This search looks for the thickness of a hydrogen-capped film with (110) faces that gives SiGe (zinc blende) a band gap of 2.147 eV, within 0.030 eV. All runs use HSE06@PBE in GPAW. These calculations start from structures that had already been relaxed with PBEsol. The available settings are 5.9, 7.9, 9.8 and 11.8 Å, and no others can be run.

The first result, at 11.8 Å, is 1.576 eV. The first run already used the setting at one end of the range, and the result came out too low. That leaves only the settings on one side, so the next run uses 7.9 Å, which gives 1.852 eV.

We are closer but not yet there, so the next run goes further, to 5.9 Å. It gives 2.167 eV. This is close enough to the target of 2.147 eV, which ends the search after three runs.